The task is to find the share of Ge replaced by Sn at which the volume per atom of GeS2 (I-42d) reaches 26.395 Å³, within 0.200 Å³. Calculations with r2SCAN in the unnamed plane-wave code answer it. The search is limited to 0, 25, 50, 75 and 100 %. Runs cannot be made at any other setting.

The search starts at 75 %. The result is 27.781 Å³. Too high so far. To find the direction, the next run is at 100 %. The result is 28.939 Å³. The last two runs suggest, on a straight line, a setting of about 45 %. The nearest available one is 50 %. At 50 %, the value is 26.521 Å³. That is close enough to 26.395 Å³. No further runs are needed.